# Searching crystals of space group P-3m1 for a wanted mean nearest-neighbour distance

The goal is a mean nearest-neighbour distance of 2.56 Å, within 0.04 Å. The candidates are 14 crystals of space group P-3m1. We calculate them one after the other with AM05, using SIESTA.

Below is the mean atomic mass of each candidate. These values are already known.

```
candidate	mean atomic mass (u)
Ba3SrTa2O9	67
AgSn3	116
RbNaSeO4	36
Cu3Pt2	116
SrZn2N2	49
SiSn	73
As2O3	40
Ni2Pt	104
Cr2MoO9	29
Zn3Te2Se	88
RhRu5	101
BaCd2Sb2	121
Fe2Pt	102
LiCu3Sn2	72
```

Among crystals of space group P-3m1, the mean nearest-neighbour distance is mostly larger where the mean atomic mass is higher. This is known from earlier results. We choose candidates with it in mind.

The first candidate is Zn3Te2Se. The calculation gives 2.73 Å. The result is too high, so we go to a lower mean atomic mass. The next candidate is SiSn (mean atomic mass 73 u). We get 2.54 Å. So this crystal is the one we wanted. We stop.